**Adjusting pressure to set the lattice parameter b of HfTaNb2C4 (Cmmm)**

Objective: find the pressure at which the lattice parameter b of HfTaNb2C4 (Cmmm) reaches 9.0428 Å within 0.0020 Å. Each run is a PBE calculation in VASP. Runs are available only at the following settings: 0, 1.5, 3 and 4.5 GPa.

The initial calculation at 4.5 GPa yields 8.9974 Å. Because pressure usually shortens the lattice parameters, and the value obtained so far is too low, the search moves to 3 GPa. This run gives 9.0122 Å. Assuming a linear dependence between the last two runs gives -0.1 GPa. The closest setting available, 0 GPa, yields 9.0427 Å. This value lies within the tolerance around the target of 9.0428 Å, so the search stops here.